The bulk modulus of 11 crystals of 5 elements is calculated one by one with SevenNet-0 (SevenNet) until one reaches 171 GPa within 5 GPa. Candidates with their formation energy, as calculated before:

```
candidate       structure  formation energy (eV/atom)
YSc3ZrHfO10            Cm                     -3.5412
Sc2AlGaSiO8            Cm                     -2.7904
ScAlSnPbO6             R3                     -2.2895
CoNi2PdSi2Ge2          Pm                     -0.4150
BaHfSnPbO6         P4/mmm                     -2.4074
ZrSi2GeN4O2            P1                     -1.3980
MnCu4HgGe2Te8        Amm2                     -0.1483
LuSc3Al2Ga2O12         R3                     -2.9939
Au2HgSiTe3S            Cm                     -0.1702
ThYNi4B4C2           Cmmm                     -0.5382
AlGa3Cd4As4S4         R3m                     -0.5121
```

Previous results for crystals of 5 elements: higher formation energy, mostly lower bulk modulus. Used to order the candidates.

ZrSi2GeN4O2 first. Result 95 GPa.

To bring the result up, LuSc3Al2Ga2O12 is calculated next, with a lower formation energy of -2.9939 eV/atom. It gives 169 GPa.

This crystal fits. No further candidates checked.